# Setting the mean nearest-neighbour distance of ZnCdSe2 (P-4m2) by strain along [001] under uniaxial stress

Target: a mean nearest-neighbour distance of 2.5038 Å for ZnCdSe2 (P-4m2), tolerance 0.0006 Å. Variable: strain along [001] under uniaxial stress. Calculations: Stillinger-Weber in LAMMPS 22 Jul 2025. The set of permitted settings is -3, -2, -1 and 0 %. Runs outside this set are not possible.

At −2 %, the first result is 2.5025 Å.

The current value is too low. Since stretching a crystal usually moves its atoms apart, the next run uses −1 %. It gives 2.5057 Å.

The results for the adjacent settings −2 % and −1 % enclose 2.5038 Å, yet each lies outside the tolerance. The closest result belongs to −2 % and amounts to 2.5025 Å. Joining the two results by a straight line gives an estimate of about −1.6 % for the target.